# The hunt through point defects in crystals that contain bromine for a given gap between filled and empty levels

Which of 9 point defects in crystals that contain bromine has a gap between filled and empty levels of 0.4 eV, within 0.1 eV? To find out, the gap between filled and empty levels is calculated with r2SCAN+D3(BJ) in VASP 6.6.1, one candidate at a time.

Earlier calculations supply one number per candidate, the distance to the site's neighbours:

```
candidate	crystal structure	defect	mean distance to neighbours (Å)
BiSBr	Pnma	Pb-doped, cell of 24 atoms	2.89
BeBr2	Ibam	5% Se	2.20
H6C6Br3N	P2_1/m	S-doped, cell of 32 atoms	1.70
BrF3	Cmc2_1	25% Te	1.90
BiBr3	C2/m	Pb-doped, cell of 32 atoms	2.88
InBrO	Pmmn	12.5% S	2.58
Bi2BrClO2	P4mm	Cd-doped, cell of 24 atoms	2.38
SbBr3	R-3	Cd-doped, cell of 32 atoms	2.78
NbBr4	C2/m	12.5% Te	2.67
```

The search is guided by earlier results for point defects in crystals that contain bromine, in which a larger distance to the site's neighbours usually came with a smaller gap between filled and empty levels. We begin with BeBr2 with 5% Se. Its gap between filled and empty levels comes out as 1.4 eV. Since the result is too high, the search turns to Pb-doped BiSBr, whose distance to the site's neighbours is larger at 2.89 Å. Its result is 0.0 eV. A straight line through the last two results puts the target at a distance to the site's neighbours of about 2.69 Å. Of the crystals left, NbBr4 with 12.5% Te comes nearest, at 2.67 Å, and gives 0.4 eV. That matches the target of 0.4 eV within the tolerance, so the search ends with this crystal.